Task: find the pressure at which PtSi4 (Ccce) has a lattice parameter a of 5.486 Å ± 0.007 Å, using r2SCAN in VASP. Calculations are limited to the settings 0, 2.5, 5 and 7.5 GPa.

At 0 GPa, the first result is 5.546 Å. The value so far is too high. Since pressure usually shortens the lattice parameters, the next setting is 5 GPa, which gives 5.472 Å.

The target falls between the values at 0 GPa and 5 GPa. The run at 2.5 GPa, between the two, gives 5.508 Å. The target 5.486 Å is bracketed by the neighbouring settings 2.5 GPa and 5 GPa, but neither result is close enough, so the search stops without a hit. 5 GPa is closest at 5.472 Å. Interpolating linearly yields about 4.0 GPa.